## Controlling the volume per atom of AlInP2 (R3m) by biaxial strain in the (0001) plane

At what biaxial strain in the (0001) plane does the volume per atom of AlInP2 (R3m) reach 21.710 Å³ within 0.060 Å³? Runs with PBEsol in VASP settle this. Calculations are available only at -3.6, -2.4, -1.2 and 0 %, so the answer must be chosen from these settings.

The search begins at 0 % with a value of 22.812 Å³. It is known that stretching a crystal usually gives it more volume. The present value is too high, so the search moves to −1.2 % and obtains 22.427 Å³. The last two points, joined by a straight line, meet the target at roughly −3.4 %. The closest available setting is −3.6 %, with a result of 21.670 Å³. This meets the target of 21.710 Å³ within the tolerance, and no further runs are needed.